The search is for one of 9 crystals that contain aluminium with a band gap of 1.78 eV, give or take 0.10 eV. Each candidate is calculated in turn with r2SCAN0 in the unnamed plane-wave code. For the geometry, an earlier relaxation with PBE was used. What we already know is the mean atomic mass of each crystal:

```json
[
  {"candidate": "Sc7AlN8", "structure": "C2/m", "mean atomic mass (u)": 28.36},
  {"candidate": "ScAlO3", "structure": "R3c", "mean atomic mass (u)": 23.99},
  {"candidate": "Al4SbAsP2", "structure": "R3m", "mean atomic mass (u)": 45.82},
  {"candidate": "AlGa5N6", "structure": "P3m1", "mean atomic mass (u)": 38.30},
  {"candidate": "ScAl3In2N6", "structure": "Cm", "mean atomic mass (u)": 36.63},
  {"candidate": "AlInSbP", "structure": "R3m", "mean atomic mass (u)": 73.63},
  {"candidate": "ScAl2GaIn2N6", "structure": "Cm", "mean atomic mass (u)": 40.19},
  {"candidate": "AlCuSe2", "structure": "I-42d", "mean atomic mass (u)": 62.12},
  {"candidate": "ScAlGa2In2N6", "structure": "Cm", "mean atomic mass (u)": 43.76}
]
```

For crystals that contain aluminium, earlier results show that mean atomic mass and band gap tend to move in opposite directions: a higher mean atomic mass mostly means a smaller band gap. We use this to pick the next candidate.

Our first calculation, for Sc7AlN8, gives 2.05 eV.

That is too high, so the next pick has a higher mean atomic mass: ScAl3In2N6, at 36.63 u. It gives 3.72 eV.

With ScAl3In2N6, the value moved away from the target rather than toward it. The mean atomic mass is a guide, not the whole answer, so we carry on. Because the result lies above the target, the choice falls on a crystal with a higher mean atomic mass, namely Al4SbAsP2 (45.82 u). The calculated value is 1.77 eV.

This is the crystal we were looking for.